The aim was to find, among 10 crystals that contain manganese, one whose mean nearest-neighbour distance is 1.976 Å to within 0.030 Å, calculating candidates one after another with PBE in GPAW 26.7.0. The candidates and their known mean atomic mass are as follows.

| candidate | mean atomic mass (u) |
|---|---|
| MnCoNiPd (Pmmm) | 69.75 |
| Mn2Sb (P4/nmm) | 77.21 |
| MnCu5 (P2/m) | 62.11 |
| Mn4CoP (P4/mcc) | 51.61 |
| Sr2MnO4 (I4/mmm) | 42.02 |
| MnPt3 (Cu3Au type) | 160.04 |
| CsKMnH6 (F-43m) | 25.89 |
| Mn5Si3 (P6_3/mcm) | 44.87 |
| CaMnSi (P4/nmm) | 41.03 |
| MnAg2Si (Heusler) | 74.69 |

Earlier results for crystals that contain manganese show that those with a higher mean atomic mass mostly have a larger mean nearest-neighbour distance, which guides the choice among these candidates.

A first calculation for MnAg2Si yields a mean nearest-neighbour distance of 2.767 Å. This is too high, so we turned to a crystal with a lower mean atomic mass: CsKMnH6, whose mean atomic mass is 25.89 u, gives 1.979 Å. That is close enough to the target, 1.976 Å, and the search ends with this crystal after two runs.